**Share of Zr replaced by Ru needed to reach a target lattice parameter b for ZrO2 (P2_1/c)**

Goal: find the share of Zr replaced by Ru at which ZrO2 (P2_1/c) has a lattice parameter b of 5.23 Å within 0.01 Å, using r2SCAN calculations in the unnamed plane-wave code. Runs are possible only at 0, 6.25, 12.5 and 25 %.

With 12.5 % as the starting point, the value is 5.16 Å.

With the value below target and no direction yet known, a run at 25 % follows and yields 5.10 Å.

Wrong direction. Turning to the other side, a run at 6.25 % gives 5.19 Å.

Not yet far enough. At 0 %, further along, the value is 5.23 Å.

The target of 5.23 Å is met within the tolerance, and the search is complete after four runs.

The table gives every run in order of execution.

\begin{tabular}{lr}
\hline
share replaced (\%) & b (Å) \\
\hline
12.5 & 5.16 \\
25 & 5.10 \\
6.25 & 5.19 \\
0 & 5.23 \\
\hline
\end{tabular}